# Elastic constant C11 across crystals of two elements: finding a match to the target

The question is which of 10 crystals of two elements has an elastic constant C11 of 316 GPa, within 20 GPa. The elastic constant C11 is calculated for one candidate at a time with PET-OMAD-S in UPET. Here are the values of mean nearest-neighbour distance for the candidates, all from earlier calculations:

```
candidate     structure  mean nearest-neighbour distance (Å)
WMo3             P4/mmm                                 2.71
AlF3          ReO3 type                                 1.81
Ag2O              Pn-3m                                 2.04
CoSb3              Im-3                                 2.50
Ru2P       antifluorite                                 2.37
Nb4C5              I4/m                                 2.16
Sr2Hg            I4/mmm                                 3.38
NbNi3            I4/mmm                                 2.54
Pb2Bi          P6_3/mmc                                 3.28
InRh          CsCl type                                 2.76
```

Among crystals of two elements, earlier results indicate that a larger mean nearest-neighbour distance usually goes with a lower elastic constant C11. That trend is used to guide the search. First up is InRh, with a result of 165 GPa. The value falls short, so the next choice is Ru2P, whose mean nearest-neighbour distance of 2.37 Å is smaller. Its result is 447 GPa. The last two results, joined by a straight line, suggest a mean nearest-neighbour distance of about 2.55 Å. That makes NbNi3 the next choice, with 2.54 Å, and it returns 306 GPa. This is the crystal we were looking for, so the search stops here.